Out of 12 crystals that contain lead, I want one whose minimum direct gap comes to 3.49 eV within 0.10 eV. The calculations use PBE in the unnamed code, and I do them for one candidate at a time. Earlier calculations give the formation energy for each candidate, as follows.

```
candidate   structure  formation energy (eV/atom)
LaAgPbTeO6      F-43m                       -1.31
Sn4PbTe4Se       I4mm                       -0.32
ScPb2SbO6       Fm-3m                       -1.81
ZrSn2Pb3O9      P-3m1                       -1.71
CdPbTeS           R3m                       -0.40
SrHf2PbO6       I-42m                       -2.91
Ti2SnPb3O9       P4mm                       -1.99
PbP2H5CI3        Amm2                       -0.02
YInPb2Te5        P2_1                       -0.64
Pb7SeS6          C2/m                       -0.56
Ca3PbF8        P4/mmm                       -3.52
Pb6TeSe5         P3m1                       -0.47
```

Earlier results for crystals that contain lead show that those with a higher formation energy mostly have a smaller minimum direct gap. This relation guides the choice among the candidates. The first candidate is Ca3PbF8, with a minimum direct gap of 4.73 eV. That is too high, so the next candidate should have a higher formation energy. I chose SrHf2PbO6, whose formation energy is -2.91 eV/atom. It gives 3.44 eV. That is within tolerance of the target, so this is the crystal the search was for.